### Choosing the pressure at which NbCu2 (P6_422) attains a required volume per atom

At which pressure does the volume per atom of NbCu2 (P6_422) reach 14.126 Å³, to within 0.020 Å³? Calculations with PBE in Quantum ESPRESSO are used to find out. Calculations can be run only at the following settings: 0, 1.5, 3 and 4.5 GPa.

A first calculation at 1.5 GPa yields 14.248 Å³.

As things stand the result is too high. We know that pressure lowers the volume per atom, and this points towards 3 GPa. That setting gives 14.119 Å³.

The result falls within the tolerance, so no further runs are needed. In all, two runs were made.